The goal is to find the share of N replaced by C at which the density for HfN (rock salt) comes to 13.62 g/cm³, within 0.06 g/cm³. I ran PET-OMAD-S calculations in UPET 0.3.1 at several settings. The calculations can only be done at 0, 25, 50, 75 and 100 %. Any answer has to come from that set.

Starting at 0 %, the result is 14.06 g/cm³.

That first value was too high, and because it came from the setting at the edge of the range, there's just one direction left to try. 50 % came next and gave 13.49 g/cm³.

Between 0 % and 50 % the value crosses the target, so 25 % is next. It comes out at 13.78 g/cm³.

That's where the search stops, with no setting inside the tolerance. The target, 13.62 g/cm³, lies between what 25 % and 50 % give, and those two are neighbours. 50 % is the closer of the pair at 13.49 g/cm³, and linear interpolation puts the crossing near 39 %.

Below is the full list of runs, in the same order as they were carried out.

```
share replaced (%)  density (g/cm³)
0                             14.06
50                            13.49
25                            13.78
```